The question was which of 12 crystals of space group R-3m would reach a longitudinal speed of sound of 3.41 km/s, to within 0.20 km/s. To answer it, the longitudinal speed of sound was calculated for one candidate after another with PET-OMAD-S, using UPET 0.3.1.

Earlier calculations had given the mean nearest-neighbour distance for each candidate, as shown in the following table.

```
candidate,mean nearest-neighbour distance (Å)
Mg3ZnSi2O8,1.785
Pd5Pt3,2.746
Ca2NCl,2.541
Ta2MoB6,1.975
Ba2CuBrO2,2.317
Hf2Nb3N5,2.203
Y2MgB6,2.091
TiTaAl2Ru4,2.613
Ca2PCl,2.847
NaTaN2,2.200
Ba2SbCl,3.374
CdPbSe2,2.884
```

For crystals of space group R-3m, earlier results had shown that a larger mean nearest-neighbour distance mostly went with a lower longitudinal speed of sound. The next candidate was chosen with this in mind.

The first candidate was Y2MgB6, with a calculated longitudinal speed of sound of 8.57 km/s.

Because the result was too high, the search turned to a larger mean nearest-neighbour distance. Ba2SbCl, with a mean nearest-neighbour distance of 3.374 Å, gave 2.94 km/s.

To bring the value up, a candidate with a smaller mean nearest-neighbour distance was needed. The choice was CdPbSe2, at 2.884 Å, and its result was 3.36 km/s.

This was the crystal that was being looked for, so the search ended.